**Search over biaxial strain in the (0001) plane for the target density of states near the Fermi level of ReMoSeS3 (P-6m2)**

This entry tracks a search for the biaxial strain in the (0001) plane that brings the density of states near the Fermi level of ReMoSeS3 (P-6m2) to 0.432 states/eV per atom, within 0.006 states/eV per atom, using PBE calculations in PySCF. Structures were relaxed with PBE+D3(BJ) first, and the properties were then calculated on those fixed structures with a different method. Calculations are available only at the following settings: 0, +1, +2 and +3 %.

The search begins at 0 %, which gives 0.385 states/eV per atom. The first run sat at one end of the available settings and its value came out too low. That leaves only the settings on one side, so the next run uses +2 %, which gives 0.471 states/eV per atom.

From the last two runs, a linear estimate places the target at about +1.1 %. At +1 %, the closest available setting, the result is 0.428 states/eV per atom. The search is finished: the result lies within the tolerance, reached in three runs.